The biaxial strain in the (0001) plane that brings LaPt5 (P6/mmm) to the wanted mean nearest-neighbour distance

I search for the biaxial strain in the (0001) plane that gives LaPt5 (P6/mmm) a mean nearest-neighbour distance of 2.754 Å, within 0.002 Å. The runs use PBEsol in GPAW. I can run the calculations at -3, -1.5, 0, +1.5 and +3 % and at no other settings.

The first result, at +3 %, is 2.762 Å. The value so far is too high. Since stretching a crystal usually moves its atoms apart, I move to +1.5 %, which gives 2.759 Å. From the last two runs, a linear estimate gives about −1.0 %. The nearest available setting is −1.5 %, and there I get 2.732 Å. The target lies between the results at −1.5 % and +1.5 %, so I try 0 %, which lies between them. It gives 2.754 Å. That result is close enough to 2.754 Å, and the search ends after four runs.